The question is which of 9 crystals that contain vanadium has an elastic constant C11 of 387.70 GPa, within 10.00 GPa. The elastic constant C11 is calculated one candidate at a time with PET-OMAD-S in UPET.

The table below gives the formation energy of each candidate, taken from earlier calculations.

| candidate | structure | formation energy (eV/atom) |
|---|---|---|
| VW4Si10 | I4/mmm | −0.464 |
| HfVN2 | P-6m2 | −1.487 |
| TaV4Si3 | I4/mcm | −0.555 |
| VGe2Sb | R3m | 0.150 |
| TiVC2 | P4/mmm | −0.735 |
| TaVMoC2 | R3m | −0.467 |
| VWSi2Ge2 | P4/mmm | −0.269 |
| Ti2VCN2 | P3m1 | −1.449 |
| VGaGeC | R3m | 0.346 |

Within crystals that contain vanadium, the formation energies and elastic constants C11 from earlier results mostly move in opposite directions. A higher formation energy thus points to a lower elastic constant C11. This guides which candidate is tried next.

The first candidate is VGe2Sb. Its elastic constant C11 comes out as 112.03 GPa.

The result falls short of the target. So we choose TiVC2, whose formation energy is lower at −0.735 eV/atom. Its result is 478.78 GPa.

From a linear estimate through the last two points, the target lies at a formation energy of about −0.515 eV/atom. TaV4Si3, at −0.555 eV/atom, comes closest and returns 394.16 GPa.

This crystal meets the requirement. The search ends after three runs.